The question is which biaxial strain in the (0001) plane brings the density of states near the Fermi level of Co2Ni2Pd (R-3m) to 1.28 states/eV per atom, with a tolerance of 0.01 states/eV per atom. It is answered with PBE calculations in SIESTA 5.4.2. Geometries come from a prior relaxation with PBEsol. Only the following settings can be computed: -1, 0, +1 and +2 %.

Starting at 0 %, the result is 1.21 states/eV per atom.
A second run at +1 % is needed to establish the direction, since the first value is too low. It gives 1.25 states/eV per atom.
The linear estimate from the last two runs is about +1.8 %. The closest setting that can be run is +2 %, and it gives 1.28 states/eV per atom.
This is within the tolerance, and the search ends here.